Matching a required bulk modulus within a set of crystals with the zinc-blende structure

This search looked for a crystal among 14 crystals with the zinc-blende structure whose bulk modulus was 193.8 GPa to within 7.0 GPa. Each candidate was calculated separately with PBE in VASP. Earlier calculations had already given mean nearest-neighbour distance for every candidate. These values are listed below.

```
candidate	mean nearest-neighbour distance (Å)
BeSe	2.2436
BN	1.5699
GeC	1.9941
CuCl	2.3495
InBi	2.9682
AlN	1.9057
GaBi	2.7939
HgS	2.5990
SiC	1.8963
MgSe	2.5948
ZnSe	2.4853
HgO	2.2989
GeSn	2.6909
BP	1.9686
```

Among crystals with the zinc-blende structure, a larger mean nearest-neighbour distance had mostly gone with a lower bulk modulus in earlier results, and the choice was guided by this.

For the first candidate, BN, the calculated bulk modulus was 373.5 GPa.

The result was above the target, so the next candidate had a larger mean nearest-neighbour distance. This was HgO (2.2989 Å), which gave 80.6 GPa.

A straight line through the last two results put the target at a mean nearest-neighbour distance of about 2.0172 Å. Of the remaining candidates, GeC came nearest, with 1.9941 Å, and it gave 171.0 GPa.

The last two results, joined by a straight line, suggested a mean nearest-neighbour distance of about 1.9172 Å. The next run was therefore for AlN, at 1.9057 Å, and gave 194.0 GPa.

This crystal was accepted as the one sought, which ended the search.